Aim: find which of 15 crystals of space group R-3m has a maximum zone-centre phonon frequency without LO shift of 171.16 cm⁻¹, within 20.00 cm⁻¹. The maximum zone-centre phonon frequency without LO shift is calculated with PBE in CP2K, one candidate at a time.

Table: volume per atom for each candidate, from earlier calculations.

| candidate | volume per atom (Å³) |
|---|---|
| Al4Cd | 18.0 |
| Li6BiSb | 18.4 |
| Ta2SiC | 14.1 |
| Pb2TeS | 31.2 |
| Ba2IN | 32.6 |
| InAg3O2 | 20.2 |
| RbNbN2 | 14.9 |
| LiAsSe2 | 21.0 |
| Hf2CN | 12.0 |
| LiAlTe2 | 25.0 |
| LiAg3O2 | 17.0 |
| NiPdSi4 | 15.0 |
| LiSbS2 | 20.9 |
| SrZrSb2 | 30.8 |
| Ga4C | 16.3 |

Among crystals of space group R-3m, a larger volume per atom mostly goes with a lower maximum zone-centre phonon frequency without LO shift, according to earlier results. We use this to choose the next candidate.

Start with InAg3O2. The run gives 452.69 cm⁻¹.

Above the target. Next candidate: SrZrSb2, with a larger volume per atom of 30.8 Å³. Result: 171.15 cm⁻¹.

The result is within the tolerance. This crystal is the answer. The search took two runs.